The lattice parameter b of Ga2SeS (single layer) depends on the share of Se replaced by Te. We look for the share of Se replaced by Te at which it equals 6.62 Å, within 0.01 Å. All runs use r2SCAN in VASP. Only the settings 0, 25, 50, 75 and 100 % are available for the calculations.

Start with a run at 75 %. This gives 6.56 Å. This is too low. One run alone does not tell us which way to go, so we try 50 %. It gives 6.50 Å. The last step went the wrong way. We therefore try 100 %, on the other side. This gives 6.63 Å. The value matches the target within the tolerance. The search is complete after three runs. The exact target of 6.62 Å would correspond, by interpolation, to about 96.4 %.